The task was to find a crystal with a transverse speed of sound of 4.07 km/s, within 0.09 km/s, among 11 crystals that contain indium. Calculations used PET-OMat-S+D3(BJ) in UPET, one crystal after another.

Earlier calculations gave the volume per atom of each candidate. The table lists them.

| candidate | structure | volume per atom (Å³) |
|---|---|---|
| Sc3Ga2InN6 | C2 | 10.991 |
| ScInN2 | C2 | 11.988 |
| Sc6AlInN8 | Pmmm | 11.087 |
| AlInBiAs | R3m | 30.291 |
| AlGa3InAsP4 | Cm | 21.647 |
| Ga3InAs4 | P-4m2 | 24.302 |
| Ga2InAs3 | P3m1 | 24.822 |
| YSc2In3N6 | Cm | 12.518 |
| In4CuAgAs2Te4 | C222 | 30.512 |
| Ga2InP3 | P3m1 | 21.936 |
| AlGaInAs3 | Pm | 24.637 |

Among crystals that contain indium, a larger volume per atom had mostly gone with a lower transverse speed of sound in earlier results. We used this to choose.

A first calculation on Sc6AlInN8 gave a transverse speed of sound of 5.39 km/s. Too high. The next candidate needed a larger volume per atom. AlGa3InAsP4 had 21.647 Å³ and gave 3.18 km/s. The value fell short, so we moved to a smaller volume per atom. YSc2In3N6, at 12.518 Å³, gave 3.98 km/s. This was the one. It met the target of 4.07 km/s, and the search ended after three runs.